### An effective hole mass to order: choosing from crystals of three elements

The task: find among 11 crystals of three elements one whose effective hole mass is 2.661 mₑ, within 0.100 mₑ. I worked through the candidates one at a time with r2SCAN in the unnamed plane-wave code.

For each candidate, the band gap is known from earlier calculations. Here are the values.

```
candidate  structure  band gap (eV)
NbBiO4          Cmmm            1.7
Lu2GeTe        I-42d            0.7
Ce3ZrO8        Pm-3m            2.2
ScTaO4          Pnc2            4.2
ZrHfO4        P4/mmm            3.8
SrCa2F6        P-3m1            7.7
Pb4Se3S        P-6m2            1.5
MgGeSb2       Pna2_1            0.7
WSnO5         Pmc2_1            1.8
Al3SbAs2        P3m1            1.1
CdSn2O3         C2/m            1.4
```

Among crystals of three elements, earlier results suggest that a larger band gap mostly goes with a larger effective hole mass. That gave me a way to choose. The first candidate is Al3SbAs2, and its effective hole mass comes out as 0.257 mₑ. The result is below the target, so I picked ScTaO4, whose band gap is larger at 4.2 eV. It gives 2.716 mₑ. This is the crystal I was looking for, and the search ends after two runs.